Goal: find, among 12 films with (11-20) faces that contain sulfur, a crystal whose electron affinity is 3.44 eV give or take 0.10 eV. Method: HSE06@PBE, code: GPAW, one crystal per run. The atomic positions and cell shapes used here were obtained earlier with PBEsol.

The table below lists the band gap of each candidate, taken from earlier calculations.

| candidate | crystal structure | film | band gap (eV) |
|---|---|---|---|
| AlAgS2(11-20) | P3m1 | 15.7 Å | 2.6 |
| InTlS2(11-20) | R-3m | 7.7 Å | 1.7 |
| GaInS3(11-20) | R3c | 9.5 Å | 1.9 |
| LiYS2(11-20) | R-3m | 5.8 Å | 2.4 |
| Pb2TeS(11-20) | P3m1 | 8.6 Å | 1.0 |
| LiNbS3(11-20) | R-3 | 12.3 Å | 2.0 |
| NaInS2(11-20) | R-3m | 5.7 Å | 2.4 |
| MgCd2S3(11-20) | P3m1 | 4.1 Å | 3.5 |
| Na3LiS4(11-20) | P-6m2 | 10.8 Å | 2.2 |
| LiInS2(11-20) | R3m | 5.6 Å | 3.2 |
| LaYS3(11-20) | P3m1 | 9.0 Å | 3.4 |
| BaCa2S3(11-20) | P-3m1 | 4.1 Å | 3.7 |

Earlier results for films with (11-20) faces that contain sulfur show that those with a larger band gap mostly have a smaller electron affinity. We use this to guide the choice among the candidates. First up is LiNbS3(11-20), with a result of 4.76 eV. To bring the value down we choose a larger band gap: LiInS2(11-20) has 3.2 eV and gives 3.38 eV. This is close enough to the target of 3.44 eV, and the search ends with this crystal after two runs.